At which biaxial strain in the (001) plane does the volume per atom of Zn2GaPN4 (I-4) reach 10.66 Å³, within 0.01 Å³? We answer this with r2SCAN+D4 calculations in the unnamed plane-wave code. The available settings are 0, +1, +2 and +3 %. No other settings can be run.

At +1 %, the first run gives 10.57 Å³.
So far the result is too low. We know that stretching a crystal usually gives it more volume. This points to +2 %, which gives 10.65 Å³.
The result meets the tolerance. We stop here.